# Identifying one of the crystals that contain tellurium with a specified minimum direct gap

The task is to find which of 12 crystals that contain tellurium has a minimum direct gap of 1.428 eV, within 0.070 eV. The minimum direct gap is calculated for one candidate at a time with revPBE in Quantum ESPRESSO. The geometries were not relaxed in these calculations but taken from an earlier relaxation with PBEsol.

The mean atomic mass of each candidate, known beforehand, is given in the table below.

\begin{tabular}{lr}
\hline
candidate & mean atomic mass (u) \\
\hline
TlBiTe2 (R-3m) & 167 \\
MgCd4Te3Se2 (I-4m2) & 101 \\
Cd5Te4Se (R3m) & 115 \\
Zn6TeSe5 (P3m1) & 76 \\
Cd6TeSe5 (P3m1) & 100 \\
Pb2TeSe (R-3m) & 155 \\
PbPTe3 (P2\_1/c) & 124 \\
Pb6TeSe5 (P-6m2) & 147 \\
CaMgTe2 (P3m1) & 80 \\
Cs2TeI3Cl3 (R3m) & 98 \\
ZnTe (wurtzite) & 96 \\
Pb2TeS (R-3m) & 144 \\
\hline
\end{tabular}

In earlier work on crystals that contain tellurium, crystals with a higher mean atomic mass have mostly shown a smaller minimum direct gap. The next candidate is chosen with this in mind. First, Cd6TeSe5 was calculated, giving 0.171 eV. The result falls short of the target. The next candidate is therefore CaMgTe2, whose mean atomic mass is lower at 80 u. Its result was 2.512 eV. The straight line through the two latest results met the target at a mean atomic mass of about 89 u, and ZnTe, at 96 u, was the nearest candidate left. It gave 1.477 eV. The result matches the target of 1.428 eV, so this is the crystal that was looked for. The search took three runs.